# Finding the share of Se replaced by S that gives GaSe (R3m) a chosen lattice parameter b

Here the share of Se replaced by S serves as the setting to be tuned. The goal is a lattice parameter b of 3.7820 Å for GaSe (R3m), within 0.0100 Å, as calculated with rVV10 in the unnamed code. The calculations are available only at the following settings: 0, 25, 50, 75 and 100 %.

The initial setting is 75 %. It gives 3.7036 Å. The value falls short of the target. A second setting, 100 %, is tried to see how the result responds. It gives 3.6545 Å. A straight line through the last two runs reaches the target at about 35 %. The nearest available setting is 25 %, which gives 3.8022 Å. The runs at 25 % and 75 % enclose the target. The intermediate setting 50 % gives 3.7535 Å. The settings 25 % and 50 % are adjacent in the available range. The target, 3.7820 Å, falls between their results. Neither result is within the tolerance, so no setting meets the target. The nearest result comes from 25 % and is 3.8022 Å. Linear interpolation between the two places the target at about 35 %.